## ZrTa2N3 (C2/m): volume per atom as controlled by pressure

Using PET-MAD-S 1.6 in UPET 0.3.1, the pressure was adjusted from run to run to bring the volume per atom of ZrTa2N3 (C2/m) to 11.016 Å³, within 0.020 Å³. The available settings are limited to 0, 2.5, 5 and 10 GPa.

At 2.5 GPa, the starting point, the result is 11.077 Å³. The value so far is too high. Since pressure lowers the volume per atom, the next run used 5 GPa, which gave 10.971 Å³. The settings 2.5 GPa and 5 GPa are adjacent, and their results bracket 11.016 Å³. Neither is close enough, so no setting is accepted. The nearest result is 10.971 Å³, from 5 GPa, and a straight line between the two points crosses the target at about 3.9 GPa.